The pressure is sought at which the lattice parameter c of AlIn4Sb5 (Imm2) comes to 6.380 Å, within 0.005 Å. The lattice parameter c is calculated with PBEsol in VASP. The admissible settings are 0, 0.5, 1, 1.5 and 2 GPa, and no others.

Run 1 (0 GPa): 6.431 Å. The value so far is too high. Since pressure usually shortens the lattice parameters, the next setting is 1 GPa, on the side this indicates. It gives 6.379 Å. The result lies within the tolerance around the target 6.380 Å. The search stops after two runs.